PET-OMAD-S calculations in UPET 0.3.1 are run one candidate at a time to find which of 12 crystals that contain tantalum has a bulk modulus of 190.26 GPa, within 8.00 GPa.

Values of the mean nearest-neighbour distance from earlier calculations are collected below for all candidates.

```
candidate              structure  mean nearest-neighbour distance (Å)
K2TaNbO6                   Fm-3m                                 2.16
TaNbCu6Se8                 P-42m                                 2.43
BaTaO3          cubic perovskite                                 2.21
Ta2Nb2V3N7                  C2/m                                 2.07
Sc2Ta2AlGa3Si4                C2                                 2.66
HfTaMo2                   P4/mmm                                 2.78
Ta3Nb                      Fm-3m                                 2.84
TaWMo3N5                    P3m1                                 2.16
TiTaC2                    P4/mmm                                 2.18
TaW3                        P2/m                                 2.75
TaW4Si9Ge                   I4mm                                 2.61
TiTa2W2C5                   C2/m                                 2.14
```

Among crystals that contain tantalum, a larger mean nearest-neighbour distance has mostly gone with a lower bulk modulus in earlier results. The search uses this as a guide.

For the first candidate, TaNbCu6Se8, the result is 36.14 GPa. Too low. Next comes Ta2Nb2V3N7, whose mean nearest-neighbour distance is smaller at 2.07 Å, and it gives 266.42 GPa. From a linear estimate through the last two results, the target lies near a mean nearest-neighbour distance of 2.19 Å. The closest remaining candidate is TiTaC2, at 2.18 Å, giving 270.72 GPa. With TiTaC2, the result moved away from the target, against expectation from mean nearest-neighbour distance. Other factors play a part, and the search goes on. Since the result is too high, BaTaO3 is chosen for its larger mean nearest-neighbour distance (2.21 Å). It gives 192.32 GPa. The search is complete, since this crystal's result is within the tolerance.